Here 11 point defects in crystals that contain nitrogen are searched for a defect formation energy of 8.91 eV, within 0.30 eV, with one candidate at a time calculated by PBE in VASP. The outward shift of the neighbours of each candidate is known from earlier calculations and is listed below.

| candidate | crystal structure | defect | mean outward shift of neighbours (Å) |
|---|---|---|---|
| Si5GeN8 | Pm | Si vacancy (site 1 of 5), cell of 27 atoms | 0.13 |
| HfWN2 | P-6 | W-on-Hf antisite (6-fold site), cell of 36 atoms | -0.06 |
| Hf2Ti2CN3 | R-3m | N vacancy (next to 6 Ti), cell of 31 atoms | 0.10 |
| NbW2CN2 | P3m1 | C-on-N antisite (next to 3 Nb and 3 W), cell of 24 atoms | -0.01 |
| Hf2TiCN2 | Imm2 | N-on-C antisite, cell of 30 atoms | 0.02 |
| Al3Ga2InN6 | Cm | Al vacancy (site 3 of 3), cell of 35 atoms | 0.30 |
| Hf5CN4 | I4/m | Hf vacancy (next to 2 C and 4 N), cell of 29 atoms | 0.10 |
| ZrNbN2 | P-6m2 | N vacancy, cell of 35 atoms | 0.01 |
| YSc2InN4 | I-4m2 | Y vacancy, cell of 31 atoms | 0.08 |
| AlIn3N4 | Pm | In vacancy (site 2 of 3), cell of 31 atoms | 0.12 |
| Nb3Mo5N8 | Pmm2 | Mo vacancy (site 4 of 4), cell of 31 atoms | 0.05 |

Since earlier results for point defects in crystals that contain nitrogen show a larger outward shift of the neighbours mostly going with a higher defect formation energy, the candidates are chosen accordingly.

Calculated first, the Hf vacancy in Hf5CN4 gives 3.14 eV.

With the result below the target, the Al vacancy in Al3Ga2InN6 is chosen for its larger outward shift of the neighbours of 0.30 Å. It gives 8.78 eV.

The crystal thus meets the target within the tolerance, and the search ended.